# Finding the share of Ti replaced by Ni that gives YTiO3 (Pnma) a set volume per atom

We want the share of Ti replaced by Ni at which the volume per atom of YTiO3 (Pnma) reaches 11.660 Å³, within 0.040 Å³. PBE calculations in the unnamed plane-wave code answer this. We can run the calculation only at 0, 25, 50, 75 and 100 %.

Run one uses 25 % and yields 11.586 Å³. We fall short of the target. A second run at 50 % shows the direction. It gives 11.408 Å³.

Wrong direction. We switch to 0 % on the other side and get 11.674 Å³. That is close enough to 11.660 Å³, and we stop here after three runs. The runs bracket the target. Interpolation places exactly 11.660 Å³ near 4.0 %.

The table lists every run above in the order it was made.

```
share replaced (%)  volume per atom (Å³)
25                                11.586
50                                11.408
0                                 11.674
```